The question is which of 8 films that contain selenium has an electron affinity of 4.547 eV, within 0.040 eV. The electron affinity is calculated for one candidate at a time with PBEsol in GPAW. Earlier calculations already give the band gap for every candidate, as listed here:

```
candidate        crystal structure   film  band gap (eV)
Li2Se(111)            antifluorite  3.4 Å            3.1
HgSe(10-10)                 P3_121  6.1 Å            0.8
KVSe2(001)                    C2/c  5.2 Å            0.2
Zn2TeSe(11-20)                P3m1  6.2 Å            2.1
Cd2HgSe2S(100)                Imm2  8.5 Å            1.1
Ge2SeS(010)                     Cm  7.7 Å            0.8
ZnCd2Te2Se(010)               Imm2  4.4 Å            1.5
Ga2SeS(100)                 Pmn2_1  7.5 Å            1.3
```

In earlier results for films that contain selenium, those with a larger band gap have mostly had a smaller electron affinity, and this guides the choice here. The search begins with Ga2SeS(100), for which the electron affinity is 4.450 eV. The result is too low, so a crystal whose band gap is smaller comes next. That is Cd2HgSe2S(100) (1.1 eV), which gives 4.564 eV. That matches the target of 4.547 eV, and the search ends after two runs.